The question is at which biaxial strain in the (0001) plane the band gap of CaCN2 (R-3m) reaches 3.76 eV. A tolerance of 0.01 eV is allowed. Calculations with PBE in GPAW answer it. A separate relaxation with PBEsol gave the crystal structures. The available settings are -0.75, 0, +0.75 and +1.5 %. No others can be used.

The first run is at +1.5 %. It gives 3.58 eV.

An extreme setting was tried first. The value there is too low. Only one direction is left open. Setting +0.75 % is run next. It yields 3.64 eV.

A straight line through the last two runs reaches the target at about -0.75 %. The nearest available setting is -0.75 %. It gives 3.76 eV.

This is within the tolerance. The search ends.